**Which of the crystals of space group Cmm2 has the wanted refractive index**

Here 8 crystals of space group Cmm2 are searched for a refractive index of 2.199, within 0.010. PBE runs in VASP take them one after another. Below, the minimum direct gap of each candidate, taken from earlier calculations.

```
candidate    minimum direct gap (eV)
Zr2HfSiO8                      2.552
Sc2Al3In3N8                    1.553
NbCu3Se2S2                     1.905
Zr2TiSiO8                      2.152
Zr2SiGeO8                      2.467
TaCu3Se2S2                     2.151
ZrHfTi2O8                      2.390
Hf2SiSnO8                      2.728
```

For crystals of space group Cmm2, a larger minimum direct gap has mostly come with a lower refractive index in earlier results, and the choice uses this. NbCu3Se2S2 comes first, with a refractive index of 2.603. To bring the value down, the next candidate has a larger minimum direct gap: Hf2SiSnO8 (2.728 eV). It returns 2.119. Linear estimate from the last two results: a minimum direct gap near 2.592 eV. Of the remaining candidates, Zr2HfSiO8, at 2.552 eV, comes nearest. Result: 2.193. The search ends here, after three runs. This crystal is the one sought.